We look for a crystal with an elastic constant C13 of 30.05 GPa, within 1.00 GPa, among 12 crystals that contain mercury. Candidates are calculated one at a time with Stillinger-Weber, using LAMMPS. Earlier calculations give the mean nearest-neighbour distance of each candidate, as listed below.

| candidate | mean nearest-neighbour distance (Å) |
|---|---|
| Hg6Te2SeS3 (P3m1) | 2.593 |
| Cd2HgSe2S (I-4m2) | 2.582 |
| Cd3HgTe2S2 (P3m1) | 2.600 |
| Cd3Hg2Te5 (R3m) | 2.801 |
| Cd3HgSeS3 (P3m1) | 2.538 |
| Zn4HgSeS4 (R3m) | 2.375 |
| ZnHg2S3 (I-4m2) | 2.446 |
| CdHg2Te3 (P3m1) | 2.798 |
| ZnHg3Se2S2 (P3m1) | 2.514 |
| CdHgSeS (R3m) | 2.552 |
| HgCdTe2 (P6_3mc) | 2.800 |
| Cd4Hg4TeSe4S3 (R3m) | 2.582 |

Earlier results for crystals that contain mercury show that those with a larger mean nearest-neighbour distance mostly have a lower elastic constant C13. This guides the choice of candidates. Starting with ZnHg3Se2S2, the calculated elastic constant C13 is 45.29 GPa. That is too high. A candidate with a larger mean nearest-neighbour distance is needed, so CdHg2Te3 (2.798 Å) comes next and gives 29.41 GPa. The result lies within the tolerance, which makes this the crystal the search set out to find.